Screening crystals of space group Cmmm that contain sulfur for a target formation energy

Using SIESTA with PBE, the formation energy is calculated for one of 12 crystals of space group Cmmm that contain sulfur after another, until one comes within 0.040 eV/atom of −0.457 eV/atom.

The table below lists the volume per atom of each candidate, taken from earlier calculations.

```
candidate    volume per atom (Å³)
ZrMoS4                      21.19
NbMoS4                      19.66
TiNbS4                      20.18
W3S8                        20.92
In4Te3S                     32.60
Ga4Te3S                     27.96
VSO                         13.40
TiMoS4                      19.35
SrLi2TaNbS7                 20.63
GePbS4                      24.74
HfMoS4                      20.90
TaVS5                       32.02
```

As a guide, earlier results show that crystals of space group Cmmm that contain sulfur with a larger volume per atom mostly have a higher formation energy. Starting with In4Te3S, the calculation gives −0.354 eV/atom. Too high. Moving to a smaller volume per atom, the next choice is TaVS5 (32.02 Å³), which yields −0.464 eV/atom. This crystal is within the tolerance, and the search is complete.